Matching a required band gap among crystals that contain magnesium

Task: find which of 11 crystals that contain magnesium has a band gap of 0.42 eV, within 0.08 eV. Band gap is calculated one candidate at a time with WC in SIESTA. Crystal structures were relaxed beforehand with r2SCAN. Each candidate's mean atomic mass is known in advance:

| candidate | structure | mean atomic mass (u) |
|---|---|---|
| Mg3As2 | Pn-3m | 44.55 |
| MgZnO2 | I4_1/amd | 30.42 |
| LaMgPO | R-3m | 52.55 |
| MgCd3Se4 | R-3m | 84.68 |
| Mg2Hg2Te3S | Pmm2 | 108.08 |
| MgCdSn2O6 | R3 | 47.01 |
| MgNi2Te3 | P6_322 | 87.42 |
| Mg2VInO6 | Cc | 31.04 |
| Mg2SnS3 | P-3m1 | 43.92 |
| MgHgTe2 | R3m | 120.02 |
| Mg3ZnTe4 | Cmmm | 81.09 |

Among crystals that contain magnesium, a higher mean atomic mass has mostly gone with a smaller band gap in earlier results. The search uses this to choose candidates.

First run: LaMgPO, giving 1.88 eV. The result is above target. Next is Mg2Hg2Te3S, with a higher mean atomic mass of 108.08 u, giving 0.54 eV. Estimating linearly, the target corresponds to a mean atomic mass of about 113.05 u. MgHgTe2, at 120.02 u, is run next and gives 0.47 eV. With this result inside the tolerance, this crystal is the answer. The search ends.